The search covers 11 crystals that contain phosphorus and looks for a minimum direct gap of 1.00 eV, allowing 0.08 eV. Candidates are calculated singly with PW91, using Quantum ESPRESSO. Each candidate's mean atomic mass is already known and serves as a guide. The values are listed below.

| candidate | structure | mean atomic mass (u) |
|---|---|---|
| Al2InAs2P | I-4m2 | 58 |
| Al3AsP2 | P3m1 | 36 |
| GaInP2 | P3m1 | 62 |
| AlP | zinc blende | 29 |
| Al4GaP5 | I-4m2 | 33 |
| Ga2AsP | P-4m2 | 61 |
| InP | wurtzite | 73 |
| InP | zinc blende | 73 |
| Na2LiInP2 | P-4m2 | 38 |
| BaLiP | P-6m2 | 58 |
| Y3BePS4 | P-43m | 48 |

Earlier results for crystals that contain phosphorus indicate that a higher mean atomic mass mostly goes with a smaller minimum direct gap, and the workflow uses this to choose among the candidates.

Beginning with Al3AsP2, the workflow obtains a minimum direct gap of 2.31 eV. This is too high, so the next candidate should have a higher mean atomic mass. The choice is Al2InAs2P, whose mean atomic mass is 58 u, and it gives 1.04 eV. This crystal satisfies the target within the tolerance, which ends the search after two runs.